Finding the thickness of a film with (10-10) faces that sets the band gap of AlAs (wurtzite)

At which thickness of a film with (10-10) faces does the band gap of AlAs (wurtzite) reach 1.47 eV, within 0.02 eV? We answer this with PBEsol calculations in GPAW 26.7.0. The available settings are 3.5, 6.9, 10.4 and 13.9 Å. No other settings can be run.

A first calculation at 13.9 Å returns 1.39 eV. After a first run at the end of the range that came out too low, only one direction is left. 6.9 Å gives 1.52 eV. The results at 6.9 Å and 13.9 Å bracket the target. The run at 10.4 Å, in between, gives 1.48 eV. This is within the tolerance, so the search ends.